In this example we ask at which pressure the lattice parameter c of Ti8CN3 (P2/m) reaches 9.862 Å, within 0.009 Å. We answer the question with calculations using PET-OMat-S in UPET. Only the settings 0, 3, 6, 9 and 12 GPa are available for the calculations.

A first calculation is made at 0 GPa. The result is 9.908 Å.

The value so far is too high. We know that pressure usually shortens the lattice parameters, so the next setting to try is 3 GPa. It gives 9.857 Å. With this result the target is met within the tolerance. In total the search required two runs.